**Finding a crystal with a given band gap among crystals that contain gallium**

This search runs through 9 crystals that contain gallium, one calculation at a time, until one has a band gap of 1.149 eV, within 0.100 eV. All calculations use RPBE in GPAW. These calculations start from structures that had already been relaxed, using PBEsol rather than the method applied here.

We already know the mean atomic mass of all candidates. The table lists it.

| candidate | structure | mean atomic mass (u) |
|---|---|---|
| Al3Ga5As4P4 | Cm | 53 |
| GaPt2Sb | Pmn2_1 | 145 |
| Sr2NbGaO6 | Fm-3m | 43 |
| Al2Ga4SbP5 | Cm | 51 |
| AlGa2InO6 | P-3m1 | 38 |
| Zn2AlGa3O8 | R-3m | 35 |
| Ga2CuAgSe4 | I-4 | 78 |
| AlGaInN3 | P3m1 | 42 |
| AlGa3O6 | R3 | 33 |

In earlier results for crystals that contain gallium, the mean atomic mass and the band gap have mostly moved in opposite directions, so that a higher mean atomic mass meant a smaller band gap. The search follows this trend.

For AlGaInN3, tried first, the band gap is 0.564 eV.

To bring the value up toward the target, we take AlGa3O6, with a lower mean atomic mass of 33 u. Its result is 3.463 eV.

A straight line through the last two results puts the target at a mean atomic mass of about 40 u. Of the candidates left, AlGa2InO6 comes nearest (38 u), and it gives 2.317 eV.

After three runs, the search comes up empty. The results point to a mean atomic mass somewhere between 38 u and 42 u for the wanted crystal, but no remaining candidate has one there. The nearest was AlGaInN3, at 0.564 eV.